**The volume per atom of crystals of space group P4/mmm: looking for a target value**

The target is a volume per atom of 35.519 Å³, within 0.100 Å³, among 10 crystals of space group P4/mmm. Calculations with MACE-MPA-0 in MACE were done for one candidate at a time. The following table lists the known mean atomic mass of each candidate.

| candidate | mean atomic mass (u) |
|---|---|
| SrCaTe2 | 96 |
| SrZrTi2O6 | 37 |
| Fe2NiRu | 68 |
| KHf2BiO6 | 70 |
| AlCu2Mo | 63 |
| La2VMnO6 | 48 |
| VPb2BiO6 | 77 |
| La2TiRuO6 | 52 |
| TiTaCN | 64 |
| Sr2GaSbO6 | 46 |

The choice of candidates was guided by earlier results for crystals of space group P4/mmm, in which a higher mean atomic mass is mostly accompanied by a larger volume per atom.

The search started with Sr2GaSbO6, giving a volume per atom of 12.890 Å³.

Since the result is too low, I moved to SrCaTe2, whose mean atomic mass is higher at 96 u, and this gives 35.502 Å³.

Since this is within the tolerance, the search ended here with the crystal that was being looked for, having needed two runs.